Searching over strain along [100] under uniaxial stress for a target volume per atom in LaSc2S4I (P4/mmm)

Our question: at what strain along [100] under uniaxial stress does the volume per atom of LaSc2S4I (P4/mmm) reach 29.715 Å³, within 0.010 Å³? We answer it with PBEsol calculations in VASP. Runs are possible at -3, -2, -1 and 0 %, and at no other setting.

The first run is at 0 %. It gives 29.780 Å³. Physics tells us that stretching a crystal usually gives it more volume. The value is too high, so we step to -2 %. The result is 29.647 Å³.

From a straight line through the last two results, we expect the target near -1.0 %. The nearest setting on offer is -1 %. There we get 29.712 Å³. This is close enough to the target of 29.715 Å³. We stop here.